This search varies the pressure for K2SnPbBr6 (P4/mmm). The target lattice parameter a is 5.924 Å, within 0.008 Å. Each run is a calculation with PBE in VASP. Runs are possible only at 0, 0.5, 1 and 2 GPa.

The search starts at 1 GPa. The result is 5.832 Å. The value so far is too low. Since pressure usually shortens the lattice parameters, the next setting is 0.5 GPa. It gives 5.875 Å.

A linear estimate from the last two runs gives about -0.07 GPa. The run is made at 0 GPa, the nearest setting. Result: 5.924 Å. This is close enough. The search stops.